At what strain along the line at right angles to a shortest lattice vector under uniaxial stress does the minimum direct gap of GaS (single layer) come to 2.54 eV, within 0.01 eV? Calculations with PBE in VASP 6.6.1 answer this. Results are available solely for -0.5, 0, +0.5 and +1 %.

A first calculation at +0.5 % yields 2.47 eV. The value is too low, and one run does not show which way to go, so -0.5 % is tried next: 2.56 eV. As -0.5 % and +0.5 % bracket the target, the intermediate setting 0 % is chosen, with 2.51 eV. Neither -0.5 % nor 0 %, adjacent among the available settings, gives a result within the tolerance of the target value, although the target of 2.54 eV lies between them. The best available is -0.5 %, at 2.56 eV. The straight line joining the two results meets the target at about -0.30 %.